Out of 12 crystals that contain iron, the goal is one with a density of states near the Fermi level of 0.436 states/eV per atom, within 0.040 states/eV per atom. Candidates are calculated one after another with RPBE in SIESTA.

For each candidate the mean atomic mass is already available:

\begin{tabular}{lr}
\hline
candidate & mean atomic mass (u) \\
\hline
FeCo2Ni (P4/mmm) & 58 \\
MnFePt6 (P4/mmm) & 160 \\
FePt (CsCl type) & 125 \\
FeSi2 (P4/mmm) & 37 \\
FeNiIr2 (P4/mmm) & 125 \\
YFeSi (P4/nmm) & 58 \\
La2FeBiO6 (P-6m2) & 64 \\
Fe2CoPd (P4/mmm) & 69 \\
FeCo (CsCl type) & 57 \\
FeNiRuSi6 (Imm2) & 43 \\
Fe2BSb (P2\_1) & 61 \\
FeNiPt2 (P4/mmm) & 126 \\
\hline
\end{tabular}

What helps in picking candidates is that, for crystals that contain iron, earlier results mostly pair a higher mean atomic mass with a higher density of states near the Fermi level.

1. The calculation for MnFePt6, the first candidate, gives 0.797 states/eV per atom.
2. The result is above the target, so I moved to a crystal with a lower mean atomic mass, namely FePt (125 u). That gives 1.369 states/eV per atom.
3. With FePt the value went the wrong way, which shows that the mean atomic mass is not the only factor. To bring the value down, the next candidate needs a lower mean atomic mass. That is FeSi2, with 37 u, which gives 0.384 states/eV per atom.
4. Fitting a straight line to the last two results gives a mean atomic mass of about 42 u. The remaining candidate closest to that is FeNiRuSi6 (43 u), and it comes out at 0.419 states/eV per atom.

So this crystal is the one, found after four runs.